Which of 12 films that contain zirconium has a work function of 3.74 eV, within 0.05 eV? I calculate the work function candidate by candidate with PBEsol in VASP 6.6.1.

For each candidate the mean nearest-neighbour distance is available from earlier calculations and is listed here.

```
candidate      crystal structure                     film  mean nearest-neighbour distance (Å)
ZrNi(010)                   Cmcm                   14.8 Å                                 2.61
Zr2Ta3C5(001)                  –  11 Å, Zr at the surface                                 2.21
Zr3Nb(10-10)                   –  11 Å, Nb at the surface                                 2.90
Zr2Hf3N5(010)               Immm                    4.5 Å                                 2.20
ZrTe(10-10)            NiAs type                   12.8 Å                                 2.84
Zr2CN(11-20)                R-3m                    9.8 Å                                 2.22
ZrTiSi4(110)                   –   7 Å, Ti at the surface                                 2.48
MgZr(11-20)                 R-3m                   10.6 Å                                 2.96
ZrNi4As2(001)           P4_2/mnm                    5.6 Å                                 2.36
ZrNb2CN2(010)               Immm                    6.7 Å                                 2.16
Zr3Ti2(0001)                   –  13 Å, Ti at the surface                                 2.94
MgZr6Ti(111)                   –  10 Å, Ti at the surface                                 2.95
```

I guide the choice by a trend seen in earlier results for films that contain zirconium: those with a larger mean nearest-neighbour distance mostly have a larger work function.

My first calculation is for Zr3Ti2(0001). It gives 3.98 eV.

Too high. The next candidate has a smaller mean nearest-neighbour distance: ZrTe(10-10) (2.84 Å). The result is 3.73 eV.

The result is close enough to 3.74 eV, so this crystal is my answer.